Elastic constant C12 of crystals of space group P-6m2 that contain carbon: selection of a candidate

Which of 12 crystals of space group P-6m2 that contain carbon has an elastic constant C12 of 66.9 GPa, within 6.0 GPa? Candidates are calculated one at a time with PBEsol in the unnamed code.

The table below lists the mean nearest-neighbour distance of each candidate, taken from earlier calculations.

| candidate | mean nearest-neighbour distance (Å) |
|---|---|
| TiTa2CN2 | 2.1909 |
| TaWCN | 2.1832 |
| TaW2C3 | 2.1932 |
| NbMoSiC | 2.2674 |
| CrMoCN | 2.0567 |
| ZrAlWC | 2.3461 |
| VTl2CS | 2.4510 |
| TaMo2CN2 | 2.1811 |
| HfAlWC | 2.3338 |
| TiNb2CN2 | 2.1875 |
| KIn2TlC2 | 2.5490 |
| TiAlWC | 2.2667 |

Earlier results for crystals of space group P-6m2 that contain carbon show that those with a larger mean nearest-neighbour distance mostly have a lower elastic constant C12. This was used to guide the choice.

ZrAlWC is calculated first. Its elastic constant C12 is 94.3 GPa. Since the value is too high, the next candidate should have a larger mean nearest-neighbour distance. VTl2CS (2.4510 Å) is chosen and gives 77.4 GPa. A straight line through the last two results puts the target at a mean nearest-neighbour distance of about 2.5162 Å. Of the crystals left, KIn2TlC2 comes nearest, at 2.5490 Å, and gives 68.8 GPa. This crystal is therefore the one that was looked for.